## Setting the transverse strain of Si2GeO6 (C222): a search over strain along [100] under uniaxial stress

Target: a transverse strain of −0.33 % for Si2GeO6 (C222), within 0.03 %. Variable: strain along [100] under uniaxial stress. Method: r2SCAN in the unnamed code. The available settings are limited to -1, -0.5, +0.5 and +1 %.

Run 1 at −1 % yields 0.35 %. The value is too high. Since a crystal that is stretched in one direction usually shrinks across it, the next setting is +0.5 %, which gives −0.18 %. A straight line through the last two runs reaches the target at about +0.92 %. The nearest available setting, +1 %, gives −0.35 %. The target is −0.33 %, and this result is within tolerance. The search ends after three runs.